## Screening films with (10-11) faces for a given surface energy

The question here is which of 15 films with (10-11) faces has a surface energy of 0.90 J/m², within 0.05 J/m². The surface energy was calculated with EAM in LAMMPS, for one candidate at a time.

Below, the candidates are listed together with their mean nearest-neighbour distance from earlier calculations.

```
candidate        crystal structure    film  mean nearest-neighbour distance (Å)
Al4Ag(10-11)                  R-3m  10.0 Å                               2.7765
Al(10-11)                 P6_3/mmc   7.8 Å                               2.7943
Co2Ni2Cu(10-11)               R-3m   4.2 Å                               2.4174
Cu3Pt2(10-11)                 R-3m   9.2 Å                               2.5343
AlAg(10-11)                   R-3m  10.2 Å                               2.8042
AgAu(10-11)                   R-3m   7.5 Å                               2.7711
MgAl2(10-11)                 P-3m1  10.1 Å                               2.8816
Al4Ni(10-11)                  R-3m   4.9 Å                               2.6020
Ag2Au(10-11)             CdI2 type   9.6 Å                               2.8090
AlAu4(10-11)                  R-3m   7.7 Å                               2.7498
Al3Ni2(10-11)                 R-3m   9.5 Å                               2.4361
Fe2Ni3(10-11)                 R-3m   4.3 Å                               2.4107
Ni3Au2(10-11)                 R-3m   7.0 Å                               2.5074
Ag6Au7(10-11)                 R-3m   9.3 Å                               2.7346
Ni2Pt(10-11)                 P-3m1  10.7 Å                               2.4749
```

Among films with (10-11) faces, a larger mean nearest-neighbour distance mostly goes with a lower surface energy, according to earlier results. This guides which candidate to try next.

Starting with Al3Ni2(10-11), we obtain a surface energy of 1.55 J/m². This is too high, so the next candidate should have a larger mean nearest-neighbour distance. We chose Ag6Au7(10-11), with a mean nearest-neighbour distance of 2.7346 Å, which gives 0.90 J/m². This crystal is the one we were looking for, and the search ends here.